# Selecting from films with (11-20) faces that contain antimony by ionisation energy

The task: find one of 14 films with (11-20) faces that contain antimony whose ionisation energy is 4.86 eV, within 0.08 eV. We calculate candidates one by one with r2SCAN in the unnamed plane-wave code.

The table below shows the mean nearest-neighbour distance for each candidate, taken from earlier calculations.

```
candidate,crystal structure,film,mean nearest-neighbour distance (Å)
AlGa2SbAs2(11-20),P3m1,10.3 Å,2.4728
AlGa2InSb4(11-20),R3m,6.6 Å,2.6746
Li2TaSbO6(11-20),R-3,5.2 Å,1.9007
ZnSnSbAs(11-20),R3m,4.3 Å,2.5239
Ga3InSb2As2(11-20),P3m1,4.3 Å,2.4765
AlBSb2(11-20),R3m,8.1 Å,2.3645
AlGaSbP(11-20),R3m,6.3 Å,2.4263
Zn7Al7Sb2P5S7(11-20),–,"13 Å, Sb at the surface",2.3126
RbSbF6(11-20),R-3,7.7 Å,2.0081
AlIn4Sb3As2(11-20),R3m,9.0 Å,2.6622
Al2Ga3SbP4(11-20),R3m,3.9 Å,2.3177
Al2Ga2InSb5(11-20),R3m,6.6 Å,2.6721
Ga4SbAsP2(11-20),R3m,8.1 Å,2.3882
GaInSb2(11-20),P3m1,4.5 Å,2.6523
```

Among films with (11-20) faces that contain antimony, a larger mean nearest-neighbour distance mostly goes with a lower ionisation energy, as earlier results show. This guides our next pick. Candidate one is AlIn4Sb3As2(11-20). The calculation gives 4.98 eV. The result lies above the target. The next candidate needs a larger mean nearest-neighbour distance. We take AlGa2InSb4(11-20) (2.6746 Å) and get 4.90 eV. That matches the target of 4.86 eV, and we stop here after two runs.